## How shear strain between [110] and [001] controls the mean nearest-neighbour distance of AlGa2Sb3 (I-4m2)

The task: find the shear strain between [110] and [001] at which the mean nearest-neighbour distance of AlGa2Sb3 (I-4m2) comes to 2.6865 Å, within 0.0005 Å. The runs use PBE in VASP. The choice of settings is fixed. Calculations can be done at 0, +0.75, +1.5 and +2.25 %, and at no other values.

The first run, at 0 %, gives 2.6930 Å.

At the end of the range, the first run gave a value that is too high. That leaves settings on one side only. Next is +0.75 %, which gives 2.6899 Å.

The linear estimate from the last two runs is +1.57 %. Nearest to that is +1.5 %, which gives 2.6868 Å.

This is within the tolerance. The search ends.

For reference, every run is listed below in sequence.

```
strain (%)  mean nearest-neighbour distance (Å)
0                                        2.6930
0.75                                     2.6899
1.5                                      2.6868
```